We want the mean nearest-neighbour distance of Al2AsP (P3m1) to come to 2.381 Å, give or take 0.004 Å, and we look for the biaxial strain in the (11-20) plane that does this. Each run is a GFN1-xTB calculation in tblite 0.8.0. We can only run the calculation at the following settings: -4.5, -3, -1.5 and 0 %.

At -4.5 %, the starting point, the result is 2.348 Å. At this point the value is too low. Recall that stretching a crystal usually moves its atoms apart. Following this, we move to -3 %, which gives 2.357 Å.

The linear estimate from the two latest results is about +1.0 %. The closest setting to that is 0 %, which gives 2.392 Å. Fitting a straight line through the last two results gives about -0.9 %. The next run is at -1.5 %, as close as we can get, and it gives 2.372 Å. The settings -1.5 % and 0 % are neighbours, and 2.381 Å lies between their results. Since neither is close enough, we report -1.5 % as the nearest, with 2.372 Å. A straight line between the two results would give 2.381 Å at about -0.8 %.